The question is which of 11 crystals of space group P4/nmm that contain fluorine has an effective electron mass of 0.51 mₑ, within 0.02 mₑ. It is answered by calculating the effective electron mass of the candidates one by one, with PBE in VASP.

Earlier calculations have provided the band gap of all candidates. They are collected in the following table.

| candidate | band gap (eV) |
|---|---|
| BaZnPF | 0.440 |
| BaMnSbF | 0.587 |
| BaClF | 5.444 |
| AgPbOF | 0.989 |
| CaClF | 5.674 |
| BaCdSbF | 0.307 |
| PIF4 | 1.829 |
| SrAgOF | 0.377 |
| SrClF | 5.944 |
| BaBrF | 4.863 |
| PClF4 | 2.437 |

Among crystals of space group P4/nmm that contain fluorine, a larger band gap has mostly been found together with a larger effective electron mass in earlier results. The search is guided by this rule. To begin with, the effective electron mass of BaZnPF is calculated. It is 0.24 mₑ. The result lies below the target. For this reason AgPbOF is taken next, as its band gap is larger (0.989 eV). A value of 0.50 mₑ is obtained. This crystal is therefore the one that was looked for, and the search is complete.